This entry searches 8 crystals of space group I4/mmm that contain carbon for a linear thermal expansion coefficient at 300 K of 7.00 ×10⁻⁶/K, within 0.05 ×10⁻⁶/K. Each candidate is calculated in turn with PBEsol in VASP.

For each candidate, the formation energy is known from earlier calculations. The values follow.

```json
[
  {"candidate": "ZrTa2C3", "formation energy (eV/atom)": -0.761},
  {"candidate": "Zr2HfCN2", "formation energy (eV/atom)": -1.685},
  {"candidate": "Zr2HfC3", "formation energy (eV/atom)": -0.964},
  {"candidate": "LaNi2B2C", "formation energy (eV/atom)": -0.474},
  {"candidate": "Ti2VC3", "formation energy (eV/atom)": -0.781},
  {"candidate": "YNi2B2C", "formation energy (eV/atom)": -0.559},
  {"candidate": "HfTi2C3", "formation energy (eV/atom)": -0.901},
  {"candidate": "Ti2VCN2", "formation energy (eV/atom)": -1.460}
]
```

Within crystals of space group I4/mmm that contain carbon, the linear thermal expansion coefficient at 300 K is mostly larger where the formation energy is higher. Earlier results show this trend. It guides which candidate comes next.

LaNi2B2C is calculated first. It gives 7.60 ×10⁻⁶/K.

The result is above the target. The next candidate should have a lower formation energy. Ti2VC3, at −0.781 eV/atom, gives 6.50 ×10⁻⁶/K.

Linear estimate from the last two results: formation energy of about −0.641 eV/atom. Nearest remaining candidate: YNi2B2C, at −0.559 eV/atom. Result: 7.02 ×10⁻⁶/K.

The crystal meets the target. No further candidates are needed.